## Control of the density of Ti2Te3 (P-31c) by strain along [0001] under uniaxial stress

At which strain along [0001] under uniaxial stress does the density of Ti2Te3 (P-31c) reach 6.278 g/cm³, within 0.004 g/cm³? We answer this with r2SCAN calculations in VASP. The accessible settings are restricted to -1.6, -0.8, 0, +0.8 and +1.6 %.

The first run, at 0 %, gives 6.269 g/cm³. The value is too low. Since stretching a crystal usually lowers its density, the next setting is -1.6 %, which gives 6.313 g/cm³.

Between -1.6 % and 0 % lies the target, and at -0.8 %, between them, the value is 6.291 g/cm³. The neighbouring settings -0.8 % and 0 % bracket the target of 6.278 g/cm³, but neither result is within tolerance. The closest is 0 %, with 6.269 g/cm³. Linear interpolation between the two reaches the target at about -0.33 %.

Below, each run is listed in the order in which it was made.

```
strain (%)  density (g/cm³)
0                     6.269
-1.6                  6.313
-0.8                  6.291
```